## Matching a desired minimum direct gap within crystals of space group Pmm2

A crystal with a minimum direct gap of 0.8 eV, within 0.1 eV, is sought among 12 crystals of space group Pmm2. One candidate at a time is calculated with PBEsol in GPAW.

Previous calculations give the formation energy of all candidates. They are shown in the following table.

| candidate | formation energy (eV/atom) |
|---|---|
| Zr2HfSiO8 | -3.04 |
| TiPbBi2O6 | -1.65 |
| CdPbSeS | -0.40 |
| Zr3TiO8 | -3.37 |
| HfTi2SiO8 | -3.03 |
| Ba3Sn4PbO12 | -2.09 |
| CsGeI2Br | -1.12 |
| MgZnHg2S4 | -0.66 |
| Zr3TiSe8 | -1.15 |
| SrZrTiPbO6 | -2.87 |
| Zr3HfS8 | -1.41 |
| Mg4TeSe2S | -1.15 |

Earlier results for crystals of space group Pmm2 show that those with a higher formation energy mostly have a smaller minimum direct gap. This guides the choice among the candidates.

For TiPbBi2O6, the first candidate, the minimum direct gap is 1.5 eV.

The value lies above the target. The next choice is MgZnHg2S4, with a higher formation energy of -0.66 eV/atom. It gives 0.6 eV.

The last two results, joined by a straight line, point to a formation energy of about -0.88 eV/atom. CsGeI2Br is nearest among those left (-1.12 eV/atom) and gives 0.5 eV.

The rule of thumb fails for CsGeI2Br, whose result moved away from the target. The formation energy does not account for everything. Since the value is too low, Zr3HfS8 is taken next for its lower formation energy of -1.41 eV/atom. The result is 0.8 eV.

The crystal therefore meets the target. No further candidates were examined.